Problem: find a crystal among 8 crystals of two elements with a band gap of 2.93 eV, within 0.07 eV. Method: calculate the band gap with DD-PBE0 in VASP 6.6.1, candidate by candidate. The geometry of each crystal was taken from a previous relaxation with r2SCAN+D3(BJ). The following table gives the known mean atomic mass for each candidate.

| candidate | mean atomic mass (u) |
|---|---|
| GaS (P6_3/mmc) | 50.9 |
| SeO2 (Aea2) | 37.0 |
| GeS2 (P3_121) | 45.6 |
| WSe2 (P6_3/mmc) | 113.9 |
| GaSe (R3m) | 74.3 |
| GeS2 (CdI2 type) | 45.6 |
| GaS (R3m) | 50.9 |
| SO2 (Aea2) | 21.4 |

The choice is guided by earlier results for crystals of two elements, in which a higher mean atomic mass mostly comes with a smaller band gap.

First, GaSe is calculated. The result is 1.70 eV. To bring the value up, we pick a crystal whose mean atomic mass is lower: GaS (P6_3/mmc), at 50.9 u. The result is 2.62 eV. The result is below the target. We therefore turn to a crystal with a lower mean atomic mass, namely GeS2 (P3_121) (45.6 u), and obtain 2.91 eV. This is the crystal we were looking for, so the search ends here.